## Search among crystals that contain rhodium for a given density of states near the Fermi level

Which of 10 crystals that contain rhodium has a density of states near the Fermi level of 2.990 states/eV per atom, within 0.060 states/eV per atom? Runs with PBEsol in the unnamed plane-wave code test one candidate at a time.

For each candidate, earlier calculations provide the mean nearest-neighbour distance. These values are listed below.

```
candidate   structure  mean nearest-neighbour distance (Å)
Al3RhIr2       P4/mmm                               2.5789
TaRh           P4/mmm                               2.7700
Al3RhRu2       P4/mmm                               2.5660
PtRh3      Cu3Au type                               2.6967
Al3Cu2Rh       P4/mmm                               2.5645
Al3Ni2Rh       P4/mmm                               2.5012
RhSn2        fluorite                               2.7365
TaRh           P4/nmm                               2.6093
Pt3Rh      Cu3Au type                               2.7463
LiYbRhSb        F-43m                               2.8390
```

Earlier results for crystals that contain rhodium show a trend. Those with a larger mean nearest-neighbour distance mostly have a higher density of states near the Fermi level. This guides the choice of candidates. Run 1 is for Al3RhIr2. It gives 0.231 states/eV per atom. The last result is too low, so the search moves to a larger mean nearest-neighbour distance. LiYbRhSb (2.8390 Å) gives 2.964 states/eV per atom. The result is within the tolerance. This crystal is the answer. The search took two runs.